### Search for the share of Ge replaced by Si at which ZnGeO3 (R3c) reaches a given mean nearest-neighbour distance

The search looks for the share of Ge replaced by Si that brings the mean nearest-neighbour distance of ZnGeO3 (R3c) to 1.92 Å within 0.01 Å, using MACE-MPA-0 calculations in MACE 0.3.16. Only the settings 0, 25, 75 and 100 % are available for runs.

The search starts at 25 % with a result of 1.90 Å. The value is too low. With only one run the direction is unknown, so the next run probes 100 % and gives 1.84 Å. Since the last step led away from the target, the search turns to 0 %, which gives 1.92 Å. The tolerance is met, which completes the search after three runs.

All runs from the steps above are collected here in the order of execution.

\begin{tabular}{lr}
\hline
share replaced (\%) & mean nearest-neighbour distance (Å) \\
\hline
25 & 1.90 \\
100 & 1.84 \\
0 & 1.92 \\
\hline
\end{tabular}